For NaN3 (R-3m), we seek the strain along [0001] under uniaxial stress that yields an effective hole mass of 3.01 mₑ to within 0.02 mₑ, by means of mBJ calculations in VASP. The calculations employ structures relaxed in advance with r2SCAN. The search is restricted to the discrete settings 0, +1, +2 and +3 %.

Starting at +2 %, we obtain 3.06 mₑ. With the result too high and only one point available, the trend cannot be inferred, so we also calculate at 0 %, obtaining 2.95 mₑ. A linear estimate based on the last two runs places the target near +1.1 %. The closest setting available is +1 %, which yields 2.98 mₑ. The search terminates without success. The settings +1 % and +2 %, which are neighbours in the available range, bracket 3.01 mₑ without either meeting the tolerance. Of these, +1 % comes closest, with 2.98 mₑ, and linear interpolation suggests approximately +1.4 %.